**Reaching a chosen lattice parameter c in Ba3Zr2SnO9 (Cmmm) by adjusting the share of Ba replaced by Sr**

For Ba3Zr2SnO9 (Cmmm), the share of Ba replaced by Sr giving a lattice parameter c of 4.2026 Å within 0.0040 Å is sought through MACE-MPA-0 calculations in MACE. Within this study, simulations are restricted to 0, 33.3, 66.7 and 100 %.

Initially, at 0 %, the value is 4.2479 Å.

An initial calculation at the limit of the range gave a value above the target. Only settings in one direction are therefore left, and 66.7 % follows with 4.2013 Å.

Agreement with the target of 4.2026 Å is within the tolerance, which concludes the search after two runs.